The question was which of 9 point defects in crystals that contain carbon came to a defect formation energy of 4.83 eV, within 0.10 eV. Candidates were calculated one after the other with SevenNet-0 in SevenNet 0.13.0.

The table below records the outward shift of the neighbours of the candidates, taken from earlier calculations.

```
candidate,crystal structure,defect,mean outward shift of neighbours (Å)
Hf3TiC3N,R3m,"C vacancy (site 2 of 3), cell of 31 atoms",0.11
Zr5CN4,C2/m,"N vacancy (site 2 of 2), cell of 29 atoms",0.02
NbC,NiAs type,"Nb vacancy, cell of 35 atoms",0.09
HfNbC2,P4/mmm,"Nb-on-Hf antisite, cell of 32 atoms",-0.02
ZrHf2CN2,I4/mmm,"N vacancy, cell of 29 atoms",0.04
NbSi5C6,P3m1,"C vacancy (site 2 of 6), cell of 47 atoms",0.04
VGaC2,R3m,"C vacancy (next to 3 Ga and 1 V), cell of 27 atoms",-0.02
ZrHfAl4C5,R3m,"Al vacancy (site 4 of 4), cell of 32 atoms",0.14
Sc3C2F,P-3m1,"C vacancy, cell of 23 atoms",0.07
```

Guide for the choice: in earlier results for point defects in crystals that contain carbon, those with a larger outward shift of the neighbours mostly also had a higher defect formation energy.

The search began with the C vacancy in Hf3TiC3N. Result: 1.38 eV. The last result was below the target. Next was the Al vacancy in ZrHfAl4C5, chosen for its larger outward shift of the neighbours of 0.14 Å, and it gave 4.79 eV. The value fell within the tolerance, so the search ended with this crystal.